This entry seeks, among 11 crystals of space group I-42m, one with an elastic constant C11 of 76.77 GPa, within 3.00 GPa. The elastic constant C11 is calculated for one candidate at a time with SevenNet-0 in SevenNet. From earlier calculations, the formation energy of every candidate is already known:

| candidate | formation energy (eV/atom) |
|---|---|
| ZrHf2TiS8 | −1.32 |
| HfZnCu2S4 | −0.77 |
| ZnAg2SiS4 | −0.47 |
| TiZnCu2Se4 | −0.59 |
| Zn2GaAgS4 | −0.65 |
| Zn2InAgS4 | −0.61 |
| CaAg2SiO4 | −1.81 |
| ZrHf2TiSe8 | −1.11 |
| Mg2GaAgS4 | −0.96 |
| Li2CdSnS4 | −0.87 |
| Ag2HgGeSe4 | −0.22 |

Earlier results for crystals of space group I-42m show that those with a higher formation energy mostly have a lower elastic constant C11. This guides the choice among the candidates.

HfZnCu2S4 comes first. Its elastic constant C11 is 84.03 GPa. Since the result exceeds the target, Zn2GaAgS4 follows, its formation energy being higher at −0.65 eV/atom. The result is 86.32 GPa. Contrary to the rule of thumb, Zn2GaAgS4 lands further from the target. Other factors besides formation energy play a part. With the result too high, TiZnCu2Se4 is chosen for its higher formation energy of −0.59 eV/atom. It returns 66.73 GPa. Since the result falls short of the target, Zn2InAgS4 follows, its formation energy being lower at −0.61 eV/atom. The result is 74.88 GPa. This is the crystal the search was looking for, found after four runs.